The task is to find, among 11 crystals of space group P4/mmm, a crystal with a Young's modulus of 60 GPa, to within 8 GPa, calculating one candidate at a time with MACE-MPA-0 in MACE. Earlier calculations provide the mean nearest-neighbour distance for all of the candidates, collected in this table:

```
candidate	mean nearest-neighbour distance (Å)
NbCrN2	2.1512
Ba2TaIrO6	2.1875
Cd2SO	2.5581
NiPt6Si	2.7356
Al4CuRu	2.5254
AlGaRu2	2.6155
Li6BiSb	2.8646
YAlN2	2.2950
ScPtSn2	3.0300
Fe3Pd4Pt	2.7195
CoPdSn4	2.7343
```

Earlier results for crystals of space group P4/mmm show that a larger mean nearest-neighbour distance mostly goes with a lower Young's modulus, and we use that to pick the next candidate.

The first candidate is NbCrN2, with a Young's modulus of 155 GPa.

We're above the target, so we pick Al4CuRu, whose mean nearest-neighbour distance of 2.5254 Å is larger. That gives 163 GPa.

That went the wrong way: Al4CuRu takes us further from the target, which shows the mean nearest-neighbour distance alone doesn't decide it. We keep going. We're above the target, so we pick ScPtSn2, whose mean nearest-neighbour distance of 3.0300 Å is larger. That gives 57 GPa.

With that result, close to 60 GPa, this crystal is the one the search was looking for.